## Finding a target density among crystals of three elements

The task is to find, among 12 crystals of three elements, one whose density is 4.6 g/cm³ within 0.2 g/cm³. The density comes from PET-OMat-S calculations in UPET, run for one candidate at a time. For each candidate the mean atomic mass is already available, as listed here.

```
candidate,mean atomic mass (u)
Fe2CoPt2 (I4mm),112
Co3PtSi4 (R3),61
AlCuAg (C2/m),66
K3Mn2Cl7 (I4/mmm),40
HgSbS2 (R-3m),97
Si2Ge5C (P-42m),54
SrClF (P4/nmm),47
CrMoS6 (Fm-3m),43
Ca2PCl (R-3m),37
CrHSe2 (Cmcm),53
CaTaTe3 (P6_3/mmc),121
AlNiCu (Pmmm),50
```

For crystals of three elements, earlier results link a higher mean atomic mass to a higher density in most cases. This is used to pick the next candidate. First up is Ca2PCl. Its density comes out at 2.4 g/cm³. Since the value falls short, a candidate with a higher mean atomic mass comes next. That is CrHSe2 (53 u), which gives 4.6 g/cm³. With this result inside the tolerance, the search is complete after two runs.